**Search among niobium-doped crystals that contain oxygen for a target change in volume per atom**

The change in volume per atom of 13 niobium-doped crystals that contain oxygen is calculated one by one with PET-OMat-S in UPET until one comes to 2.2 % within 0.1 %. For each candidate, the distance to the site's neighbours is known from earlier calculations:

```
candidate  crystal structure                      defect  mean distance to neighbours (Å)
Zr3TiO8                I-42m  Nb-doped, cell of 48 atoms                           2.1475
HfTi3O8                 Immm  Nb-doped, cell of 36 atoms                           2.0186
TiGeO4               P-42_1m  Nb-doped, cell of 24 atoms                           2.0229
PbO2                    Pa-3  Nb-doped, cell of 48 atoms                           2.0456
Ta2O5                   Cmmm  Nb-doped, cell of 28 atoms                           2.0269
TaCrO4                  Cmmm  Nb-doped, cell of 24 atoms                           2.0178
Ba2ZrHfO6             P4/mmm  Nb-doped, cell of 40 atoms                           2.0532
GeO2                    Pbcn  Nb-doped, cell of 24 atoms                           2.0263
HfO2                  Pca2_1  Nb-doped, cell of 24 atoms                           2.1380
ZrRuO4                  Cmmm  Nb-doped, cell of 24 atoms                           2.0229
TaAlPb2O6             P4/mmm  Nb-doped, cell of 40 atoms                           2.0084
Sr2TiTaO6               I4/m  Nb-doped, cell of 40 atoms                           2.0496
ZrTiO4                Pmn2_1  Nb-doped, cell of 24 atoms                           1.9738
```

Among niobium-doped crystals that contain oxygen, a larger distance to the site's neighbours has mostly gone with a smaller change in volume per atom in earlier results. The choice of the next candidate relies on this, within niobium-doped crystals that contain oxygen only.

Nb-doped TaCrO4 comes first and gives 0.2 %. Below target, so a smaller distance to the site's neighbours is needed. Nb-doped ZrTiO4, at 1.9738 Å, gives 2.2 %. This crystal is the one that was looked for. No further candidates are checked.